Calculations with PET-MAD-S 1.6 in UPET 0.3.1 are used to find which of 14 crystals that contain arsenic has a basal-plane lattice thermal conductivity at 300 K of 10.5 W/(m K) to within 1.0 W/(m K), treating one candidate at a time.

Earlier calculations provide the Debye temperature for every candidate. These values are given in the following table.

| candidate | structure | elastic Debye temperature (K) |
|---|---|---|
| Al2GaSb2As | I-4m2 | 294.11 |
| Al3Sb2As | I-4m2 | 308.44 |
| In7Sb2As4P | R3m | 223.17 |
| GaIn6As7 | R3m | 237.46 |
| Al2GaAs3 | I-4m2 | 358.06 |
| Al3AsP2 | I-4m2 | 475.49 |
| AlInAs2 | P-4m2 | 289.72 |
| GaIn2As2P | I-4m2 | 275.57 |
| In7Sb6As | R3m | 200.54 |
| Ga2InSb2As | I-4m2 | 242.27 |
| In6SbAs3P2 | P3m1 | 239.05 |
| Al7Sb6As | R3m | 282.80 |
| Al2GaIn2As5 | R3m | 295.01 |
| Ga7Sb6As | R3m | 258.12 |

Among crystals that contain arsenic, earlier results indicate that a higher Debye temperature mostly goes with a higher basal-plane lattice thermal conductivity at 300 K. The search uses this as a guide.

The first calculation concerns Ga7Sb6As. Its basal-plane lattice thermal conductivity at 300 K comes out at 23.5 W/(m K).

To bring the result down, a candidate with a lower Debye temperature is needed. The next calculation is for In7Sb6As, with a Debye temperature of 200.54 K, and gives 10.9 W/(m K).

The result matches the target of 10.5 W/(m K) within the tolerance, so this crystal is the one sought, found after two runs.